The task is to find, among 14 nitrogen-doped crystals that contain carbon, one with a substitution energy of -1.03 eV, give or take 0.06 eV. Each candidate is calculated in turn with PET-MAD-S 1.6 in UPET.

Earlier calculations already give the change in volume per atom of each candidate. The table below lists them.

```
candidate    crystal structure                                                                defect  change in volume (%)
Si4GeC                      Cm                                             N-doped, cell of 36 atoms                 -0.17
Ti3NbC4                   Pmmm                                             N-doped, cell of 32 atoms                 -0.42
HfTa4C5                   C2/m                                             N-doped, cell of 30 atoms                 -0.10
Si9C                       R3m                                             N-doped, cell of 40 atoms                  2.71
Hf2MoSiC4                 P3m1                                             N-doped, cell of 32 atoms                 -0.24
Nb2C                 CdI2 type                                             N-doped, cell of 27 atoms                 -0.26
Si2GeSnC2                 P3m1                                             N-doped, cell of 24 atoms                  1.25
Si4Ge3Sn4C5                 Pm                                             N-doped, cell of 32 atoms                  0.21
SiC                     I4/mmm      N-doped, +2% biaxial strain in the (001) plane, cell of 32 atoms                  0.01
ZrHfC2                    R-3m                                             N-doped, cell of 28 atoms                 -0.61
TaNbC                     C2/m  N-doped, +1.5% biaxial strain in the (11-20) plane, cell of 24 atoms                 -0.17
MoSiC2                    P3m1                                             N-doped, cell of 48 atoms                 -0.40
VC                   rock salt                                             N-doped, cell of 32 atoms                 -0.10
TaC                     I4/mmm    N-doped, −1.6% biaxial strain in the (001) plane, cell of 32 atoms                  0.04
```

Among nitrogen-doped crystals that contain carbon, a larger change in volume per atom usually goes with a higher substitution energy. The search uses this as a guide. The search opens with N-doped Si4GeC. Its substitution energy is -0.36 eV. This is above the target. A candidate with a smaller change in volume per atom should help, and N-doped Ti3NbC4 has one, at -0.42 %. Its result is -1.82 eV. Following a straight line through the last two points leads to a change in volume per atom of about -0.28 %. Among the remaining crystals, N-doped Nb2C is closest, at -0.26 %. It yields -1.06 eV. That makes this crystal the answer. It took three runs to find it.